Task: find which of 9 crystals of space group Im-3 that contain antimony has a net spin moment per atom of 0.053 μB, within 0.010 μB. Net spin moment per atom is calculated one candidate at a time with PBE in VASP. Earlier calculations provide the following volumes per atom for the candidates.

```json
[
  {"candidate": "SrFe4Sb12", "volume per atom (Å³)": 23.04},
  {"candidate": "EuOs4Sb12", "volume per atom (Å³)": 24.64},
  {"candidate": "LaFe4Sb12", "volume per atom (Å³)": 22.78},
  {"candidate": "KCr4Sb12", "volume per atom (Å³)": 25.83},
  {"candidate": "CaFe4Sb12", "volume per atom (Å³)": 22.87},
  {"candidate": "BaMn4Sb12", "volume per atom (Å³)": 24.34},
  {"candidate": "BaFe4Sb12", "volume per atom (Å³)": 23.26},
  {"candidate": "NaCo4Sb12", "volume per atom (Å³)": 22.71},
  {"candidate": "KFe4Sb12", "volume per atom (Å³)": 23.14}
]
```

In earlier results for crystals of space group Im-3 that contain antimony, the volume per atom and the net spin moment per atom mostly rise together. A candidate with a larger volume per atom is therefore expected to have a larger net spin moment per atom. The first candidate is SrFe4Sb12, with a net spin moment per atom of 0.116 μB. NaCo4Sb12 follows, chosen for its smaller volume per atom of 22.71 Å³. Result: 0.000 μB. Estimating linearly, the target corresponds to a volume per atom of about 22.86 Å³. CaFe4Sb12, at 22.87 Å³, is run next and gives 0.116 μB. The value is too high. LaFe4Sb12, whose volume per atom is smaller at 22.78 Å³, gives 0.057 μB. With this result inside the tolerance, this crystal is the answer. The search ends.